Search over share of Zn replaced by Mg for the Young's modulus of Zn4CdO5 (Cm)

Looking for the share of Zn replaced by Mg that gives Zn4CdO5 (Cm) a Young's modulus of 89.8 GPa (within 0.9 GPa). Using SevenNet-0 in SevenNet 0.13.0. We can compute at 0, 25, 50, 75 and 100 % and at no other settings.

First calculation at 100 % gives 107.2 GPa.

The value from the first run was too high. That run was already at an end of the available settings. So the search moves to the one side left. Next is 75 %, with 103.9 GPa.

Step helped, but too small. Continued to 50 %. Value: 99.7 GPa.

Still short of target. Pushed on to 25 %. Result is 94.4 GPa.

From a straight line through the last two results: about 3 %. Nearest setting, 0 %, gives 90.0 GPa.

The result is within the tolerance. The search is finished after five runs.